Calculations with PET-OMAD-S in UPET are used to locate the pressure at which Li2TaSbO6 (P4/m) has a lattice parameter c of 3.889 Å, within 0.003 Å. Calculations are available only at 0, 3, 6 and 12 GPa.

A first calculation at 0 GPa yields 3.916 Å.

It is known that pressure usually shortens the lattice parameters. Given a result that is too high, the search continued with 3 GPa, which gave 3.898 Å.

The result approached the target but did not reach it. A further step to 6 GPa gives 3.881 Å.

The search ends without a suitable setting. The target 3.889 Å lies between the results for the neighbouring settings 3 GPa and 6 GPa, but neither falls within the tolerance. The closest is 6 GPa, with 3.881 Å, and a straight line between the two results reaches the target at about 4.6 GPa.